The task: find the share of In replaced by Al at which YSc4In3N8 (Pm) has a band gap of 2.3 eV, give or take 0.1 eV. Calculations with HSE06, run in VASP, will answer it. For the geometry, the structures were taken as relaxed earlier with PBEsol. Before you choose, check which settings are available. The calculations exist only for 0, 33.3, 66.7 and 100 %.

To begin, a run at 33.3 % yields 2.0 eV. This value is below the target, and one point alone does not show the direction to move. A second run at 66.7 % gives 1.8 eV. Because the last step took us away from the target, the next setting is 0 %, on the opposite side, giving 2.3 eV. That is within the tolerance of the target, so the search is finished.

For reference, here are all the runs from this walkthrough, listed in the order they were carried out.

| share replaced (%) | band gap (eV) |
|---|---|
| 33.3 | 2.0 |
| 66.7 | 1.8 |
| 0 | 2.3 |